Searching crystals that contain silicon for a crystal with a given effective electron mass

Which of 15 crystals that contain silicon has an effective electron mass of 0.40 mₑ, within 0.02 mₑ? We calculate the effective electron mass one candidate at a time with PBE+D3(BJ) in GPAW 26.7.0. We relax the crystal structures with PBEsol before these calculations.

The following table collects the band gap of the candidates from earlier calculations.

```
candidate   structure  band gap (eV)
SiO2             C2/c           5.75
Mg2SiGeN4        P2_1           3.47
Si6GeSnO16       C2/m           3.24
SiGe5N8          R-3m           2.24
SiO2           P3_121           5.89
Si3Ge3N8          P-6           3.28
MgSiN2            R3m           1.61
Si2N2O         Cmc2_1           5.18
SiCO4          C222_1           6.67
Si4PbC5          P3m1           0.58
MgSiO3           R-3c           3.83
Li8SiGeO8        Amm2           4.70
SiGe2SnO8        Immm           1.78
SiGe5N8         F-43m           2.02
Si3SnO8           R3m           3.23
```

Earlier results for crystals that contain silicon show that those with a larger band gap mostly have a larger effective electron mass, and this guides the choice.

For Li8SiGeO8, the first candidate, we get 0.65 mₑ. To bring the value down, we take SiGe5N8 (F-43m), a crystal with a smaller band gap of 2.02 eV. The result is 0.37 mₑ. The linear estimate through the last two points is a band gap of 2.31 eV. The nearest candidate still open is SiGe5N8 (R-3m), with 2.24 eV. The result is 0.40 mₑ. The search ends with SiGe5N8 (R-3m), which gives 0.40 mₑ and meets the target.